# Locating the share of Hf replaced by Zr at which HfO2 (P4_2/nmc) attains a given density

At what share of Hf replaced by Zr does the density of HfO2 (P4_2/nmc) reach 8.26 g/cm³, within 0.20 g/cm³? We answer this with HSE06 calculations in VASP 6.6.1. Runs are limited to 0, 25, 50, 75 and 100 %, and no intermediate settings are available.

The first run, at 75 %, gives 7.24 g/cm³. This is too low, and a single run does not show which way to go, so a second run is made at 100 %. It gives 6.10 g/cm³. A straight line through the last two runs reaches the target at about 53 %. The nearest available setting is 50 %, which gives 8.38 g/cm³. The result is within the tolerance of the target value, so no further runs are needed.